**Worked example: tuning the band gap of CaF2 (fluorite) through the share of Ca replaced by Pb**

For CaF2 (fluorite), we look for the share of Ca replaced by Pb at which the band gap comes to 6.19 eV, allowing a deviation of 0.10 eV. Each run uses HSE06 in VASP. These values were computed on structures relaxed beforehand with r2SCAN. Calculations are available only at the following settings: 0, 25, 50, 75 and 100 %.

Starting at 50 %, the calculation yields 5.81 eV. Because the result is too low and one run gives no direction, we add a run at 25 %, which yields 6.47 eV. No setting meets the target of 6.19 eV. Its value falls between the results for 25 % and 50 %, which are neighbours, but both miss it. Of the two, 25 % comes closest at 6.47 eV, and linear interpolation places the target at about 36 %.